Which of 14 crystals of space group P2_1/c has a band gap of 2.688 eV, within 0.100 eV? This is answered by calculating the band gap of one candidate at a time, with PBEsol in Quantum ESPRESSO 7.5. The crystal structures had been relaxed with PBE before these calculations were made.

The table below lists the mean atomic mass of each candidate, which was known before the search began.

```
candidate  mean atomic mass (u)
NbWO4                      56.8
CdNiSb4                   109.7
CoSb2                     100.8
CdCoSb4                   109.7
HfSiO4                     45.1
WSe3                      105.2
WO3                        58.0
Na2TaSbO6                  44.5
TaNO                       70.3
WO2                        71.9
ZrO2                       41.1
LaAgTeS                   101.6
SiGeO4                     27.5
HfO2                       70.2
```

Within crystals of space group P2_1/c, previous results show an opposite trend between the two properties: as the mean atomic mass increases, the band gap mostly decreases. The next candidate is chosen with this in mind.

The first candidate is WO3, and its band gap comes out as 1.174 eV. The last result is too low, so a crystal with a lower mean atomic mass is next: SiGeO4, whose mean atomic mass is 27.5 u. It gives 2.632 eV. It matches the target of 2.688 eV, so the search ends here.